Finding the biaxial strain in the (0001) plane that gives ZrHfMo2N4 (P-6m2) a desired density

We want to find the biaxial strain in the (0001) plane at which ZrHfMo2N4 (P-6m2) has a density of 9.54 g/cm³, to within 0.03 g/cm³, using PET-OMat-S calculations in UPET. Calculations are available only at the following settings: -2, -1, 0, +1 and +2 %.

We begin at 0 % and obtain 9.74 g/cm³.

The value so far is too high. Since stretching a crystal usually lowers its density, the next setting to try is +2 %, which gives 9.48 g/cm³.

The target lies between the results at 0 % and +2 %, so we try +1 %, which lies between them. It gives 9.61 g/cm³.

Between +1 % and +2 % the result passes through 9.54 g/cm³, but no available setting lies close enough to it. The best we can offer is +2 %, which gives 9.48 g/cm³. If the results change linearly between the two settings, the target would be met at about +1.5 %.

The following table gathers the runs described in this section, arranged in the order in which they were performed.

```
strain (%)  density (g/cm³)
0                      9.74
2                      9.48
1                      9.61
```